## A search among crystals of space group R3m for a chosen volume per atom

Among 12 crystals of space group R3m, I wanted to find one with a volume per atom of 20.89 Å³, allowing 0.60 Å³. Rather than calculating all of them, I computed the volume per atom with PBE in VASP 6.6.1 for one candidate after another. For each candidate the mean atomic mass is already known. It is listed in the following table.

| candidate | mean atomic mass (u) |
|---|---|
| SiSn2Pb7 | 172 |
| GaIn3P4 | 67 |
| MgSnO2 | 44 |
| PtGe3Se3S | 85 |
| Al6GaAs6P | 51 |
| Al2BiP | 73 |
| CaTiO3 | 27 |
| AlIn4N5 | 56 |
| InAlN2 | 42 |
| Al3Ga2As3N2 | 47 |
| VWCO | 66 |
| Al2Ga3Sb3N2 | 66 |

My choice is guided by earlier results for crystals of space group R3m, in which those with a higher mean atomic mass mostly also show a larger volume per atom.

1. The search starts with Al3Ga2As3N2. Its volume per atom is 18.24 Å³.
2. Since the value falls short of the target, the next candidate should have a higher mean atomic mass. I chose AlIn4N5 (56 u) and obtained 14.97 Å³.
3. Contrary to expectation, AlIn4N5 moves the result away from the target. The mean atomic mass is thus only a partial guide, but I keep to the search. As the value is too low, I went on to PtGe3Se3S, whose mean atomic mass of 85 u is higher. The calculation gives 20.63 Å³.

PtGe3Se3S meets the target of 20.89 Å³ with 20.63 Å³, after three runs.